This record follows a search for the shear strain between [110] and [001] that brings the mean nearest-neighbour distance of SiC (zinc blende) to 1.858 Å, within 0.001 Å. All runs used HSE06 in VASP 6.6.1. Keep in mind that runs exist for 0, +1.5, +3 and +4.5 % only.

The search begins with a run at 0 %. The result is 1.882 Å. The first run was made at an extreme setting, and the result was above the target. Only one side of the range is left to try. With +3 % the value is 1.866 Å.

Drawing a straight line through the last two results, we expect the target at about +4.5 %. The run at +4.5 %, the nearest setting we can use, gives 1.858 Å. That is close enough to the target of 1.858 Å, and the search ends after three runs.

For reference, all of these runs are collected in the following table, in the order they were carried out.

\begin{tabular}{lr}
\hline
strain (\%) & mean nearest-neighbour distance (Å) \\
\hline
0 & 1.882 \\
3 & 1.866 \\
4.5 & 1.858 \\
\hline
\end{tabular}